Reaching a target volume per atom in Y2O3 (R-3c) through the biaxial strain in the (11-20) plane

To find the biaxial strain in the (11-20) plane at which Y2O3 (R-3c) has a volume per atom of 14.157 Å³ (within 0.030 Å³), I ran WC calculations in SIESTA. Calculations can only be done at -2.4, -1.6, -0.8 and 0 %.

At -2.4 %, the first calculation gives 13.943 Å³. So far the value is too low. The next setting follows from the fact that stretching a crystal usually gives it more volume, which points to -1.6 %. Its result is 14.083 Å³.

The direction was right, but the step was too small. Going further to -0.8 % gives 14.220 Å³. No available setting hits 14.157 Å³ within the tolerance. The target falls between -1.6 % and -0.8 %, and of these -0.8 % comes closest with 14.220 Å³. Linear interpolation between them puts the target at roughly -1.17 %.